## Searching crystals that contain aluminium for a chosen band gap

To find a band gap of 2.398 eV, within 0.200 eV, among 10 crystals that contain aluminium, we evaluate the candidates one at a time with revPBE in Quantum ESPRESSO. We take the geometries from an earlier relaxation with PBEsol. The known mean atomic mass of the candidates is collected in the following table.

| candidate | structure | mean atomic mass (u) |
|---|---|---|
| AlGa2As2P | Pm | 57.87 |
| YAl2GaN4 | P-42m | 33.58 |
| YAl2Ru3 | P6/mmm | 74.35 |
| YAlO3 | Imma | 32.78 |
| LaYAl2O6 | R32 | 37.78 |
| ScAlInN3 | Imm2 | 38.13 |
| AlGaIn2As4 | Cm | 78.25 |
| AlGa2AsP2 | I-4m2 | 50.55 |
| Al4Co2NiPt | P4/mmm | 59.95 |
| BaAlAsO3F2 | P-62c | 40.65 |

For crystals that contain aluminium, earlier results link a higher mean atomic mass to a smaller band gap in most cases, and the search relies on this link.

A calculation for LaYAl2O6, the first candidate, yields 4.669 eV. That is too high, so the next candidate has a higher mean atomic mass: AlGa2As2P, at 57.87 u. It gives 1.157 eV. A straight line through the last two results puts the target at a mean atomic mass of about 50.77 u. Of the candidates left, AlGa2AsP2 comes nearest with 50.55 u, and it gives 1.512 eV. Since the value is too low, the search moves to BaAlAsO3F2, whose mean atomic mass is lower at 40.65 u. Its result is 2.388 eV. With this result, the search has found the crystal it looks for.